This search looks for the pressure that gives HfSnO4 (Cmmm) a mean nearest-neighbour distance of 2.054 Å, with a tolerance of 0.001 Å. All runs use PBEsol in VASP. Runs are available only at 0, 2.5, 5 and 7.5 GPa.

A first calculation at 7.5 GPa yields 2.045 Å. So far the value was too low. The next setting, 5 GPa, lies on the side indicated by the fact that pressure usually brings the atoms closer together. Its result was 2.054 Å. At 5 GPa, the value 2.054 Å lies within the tolerance, and the search ends after two runs.